### Search among films that contain aluminium for a given electron affinity

Goal: find one of 9 films that contain aluminium with an electron affinity of 2.820 eV, within 0.020 eV. Candidates are calculated one by one with r2SCAN+rVV10 in the unnamed plane-wave code. Before these calculations, all structures had been relaxed with PBEsol. Below is the band gap for each candidate. These values come from earlier calculations.

| candidate | crystal structure | film | band gap (eV) |
|---|---|---|---|
| Al2GaSb3(11-20) | P3m1 | 10.9 Å | 0.682 |
| AlGa4SbAs4(010) | Cm | 4.1 Å | 1.767 |
| AlInCu2O4(10-10) | P-3m1 | 5.3 Å | 0.884 |
| AlGaInSb2P(110) | C222_1 | 17.2 Å | 0.953 |
| Al3Ga2Sb5(100) | C2 | 19.4 Å | 0.591 |
| AlInAsP(11-20) | R3m | 8.1 Å | 1.573 |
| NaLiAl2Se4(110) | C222_1 | 13.2 Å | 2.923 |
| AlIn4As2P3(11-20) | R3m | 8.3 Å | 1.532 |
| AlIn2Cu3O6(100) | C2/m | 5.1 Å | 1.296 |

In earlier results for films that contain aluminium, the band gap and the electron affinity mostly move in opposite directions. A larger band gap points to a smaller electron affinity. This guides the search.

Candidate 1 is AlGa4SbAs4(010), with a result of 3.676 eV. Too high. We pick a candidate with a larger band gap, NaLiAl2Se4(110) (2.923 eV). The result is 2.814 eV. This is the one that was looked for. The search stops after two runs.